**Finding a crystal with a set minimum direct gap among crystals with the spinel structure**

Among 10 crystals with the spinel structure, the aim was a minimum direct gap of 0.99 eV to within 0.10 eV. Each candidate was calculated in turn with WC in FLEUR. All structures had first been relaxed with r2SCAN.

Below is the mean atomic mass of each candidate, which was known before the search.

<table>
<tr><th>candidate</th><th>mean atomic mass (u)</th></tr>
<tr><td>Ga2CdO4</td><td>45</td></tr>
<tr><td>MgAl2O4</td><td>20</td></tr>
<tr><td>Sc2CdO4</td><td>38</td></tr>
<tr><td>CdAl2O4</td><td>33</td></tr>
<tr><td>ZnAl2O4</td><td>26</td></tr>
<tr><td>Na2MoO4</td><td>29</td></tr>
<tr><td>Lu2CdS4</td><td>84</td></tr>
<tr><td>La2CdS4</td><td>74</td></tr>
<tr><td>Sc2CdS4</td><td>47</td></tr>
<tr><td>Ga2CdS4</td><td>54</td></tr>
</table>

Among crystals with the spinel structure, earlier results had shown that the minimum direct gap was mostly smaller where the mean atomic mass was higher. We used this to pick candidates.

The first candidate was Ga2CdO4, with a minimum direct gap of 1.77 eV. The value exceeded the target, so we moved to a higher mean atomic mass and took Ga2CdS4 (54 u), which gave 1.48 eV. From a straight line through the two latest results, the target lay near a mean atomic mass of 69 u. We took La2CdS4, at 74 u, and obtained 1.02 eV. With this result the crystal was identified, and the search was complete.